The question here is which biaxial strain in the (11-20) plane gives ZnSiN2 (R3m) a bulk modulus of 178 GPa, to within 4 GPa. Calculations with PBEsol, run in Quantum ESPRESSO, are used to answer it. Calculations are available only at the following settings: 0, +1.5, +3 and +4.5 %.

A first calculation at 0 % returns 187 GPa.

The value obtained at the extreme setting used first is too high. This leaves only the settings on one side to be examined, beginning with +3 %, for which the calculation gives 142 GPa.

Since the results at 0 % and +3 % bracket the target, +1.5 % is chosen in between and yields 166 GPa.

Settings 0 % and +1.5 % are adjacent, and their results enclose the target of 178 GPa. Both miss it by more than the tolerance. The best available choice is 0 %, which gives 187 GPa. A straight line between the two points crosses the target near +0.6 %.